### Matching a target formation energy within crystals of three elements

Which of these 16 crystals of three elements has a formation energy of -0.99 eV/atom, within 0.10 eV/atom? I calculate the formation energy one candidate at a time, with SevenNet-0 in SevenNet 0.13.0.

From previous calculations, the candidates have the following mean nearest-neighbour distances:

```
candidate                  mean nearest-neighbour distance (Å)
YTaO4 (C2/m)                                             1.988
TiSi5N8 (Pm)                                             1.753
BaInH3 (cubic perovskite)                                2.334
HfTaO4 (P4/mmm)                                          2.181
TiTaW2 (P4/mmm)                                          2.779
Al2CoPt (P4/mmm)                                         2.538
TiHI (P6_3/mmc)                                          2.097
ZrTiSi4 (F222)                                           2.577
Sc2Os2O7 (Fd-3m)                                         2.038
Ba3SnO4 (Amm2)                                           2.448
HfNbFe4 (F-43m)                                          2.587
GaPO4 (P3_121)                                           1.595
Na6BiP (P-6m2)                                           2.986
Ta2NbN3 (Amm2)                                           2.227
BaPdS2 (Imma)                                            2.620
Tl2SeBr6 (Fm-3m)                                         2.837
```

My choice follows earlier results for crystals of three elements, in which the formation energy is mostly higher where the mean nearest-neighbour distance is larger.

1. Tl2SeBr6 comes first. It gives -0.62 eV/atom.
2. Too high. Moving to a smaller mean nearest-neighbour distance, the next choice is BaPdS2 (2.620 Å), which yields -1.04 eV/atom.

This is the crystal I was looking for.